At which biaxial strain in the (0001) plane does the minimum direct gap of CaSnPbCl6 (P312) reach 3.68 eV, within 0.01 eV? Calculations with HSE06@PBE in GPAW answer this. Relaxation of the structures was done separately, with PBEsol. The choice is limited to -2.4, -1.2, 0, +1.2 and +2.4 %, since runs are possible only there.

The first run, at 0 %, gives 3.74 eV. This is too high, and one run does not show which way to go, so a second run follows at -1.2 %. It gives 3.82 eV. A straight line through the last two runs reaches the target at about +0.9 %. The nearest available setting, +1.2 %, gives 3.68 eV. The search therefore ends, since the result is within the tolerance.